Selecting from crystals of space group Pmmm that contain silicon by shear modulus

The shear modulus should be 49.6 GPa, within 3.0 GPa. Candidates: 12 crystals of space group Pmmm that contain silicon, calculated in turn with MACE-MPA-0 in MACE. The table lists the mean nearest-neighbour distance of each candidate, taken from earlier calculations.

```
candidate      mean nearest-neighbour distance (Å)
Ti3NbSi2Ge2                                 2.6106
ZrHfSiSnO8                                  1.9794
ZrNbSiGe                                    2.6818
Hf2TiNbSi4                                  2.6260
Co2IrRuSi8                                  2.3514
HfSiGeSnO8                                  1.9406
Hf4Ti2SiGeO16                               1.9295
ZrTaSiGe                                    2.6745
Zr2HfSiO8                                   1.9859
Si3SnO8                                     1.8136
Ti3WSi4                                     2.5642
TiSi2SnO8                                   1.8569
```

In earlier results for crystals of space group Pmmm that contain silicon, mean nearest-neighbour distance and shear modulus mostly move in opposite directions: a larger mean nearest-neighbour distance goes with a lower shear modulus. The next candidate is chosen on that basis.

The first candidate is HfSiGeSnO8. Its shear modulus comes out as 105.4 GPa.

Too high. Ti3WSi4, whose mean nearest-neighbour distance is 2.5642 Å, is larger in mean nearest-neighbour distance and gives 55.0 GPa.

Drawing a straight line through the last two results gives about 2.6310 Å for the mean nearest-neighbour distance. Of those left, Hf2TiNbSi4 (2.6260 Å) is nearest: 48.5 GPa.

The result is close enough to 49.6 GPa, and the search ends with this crystal.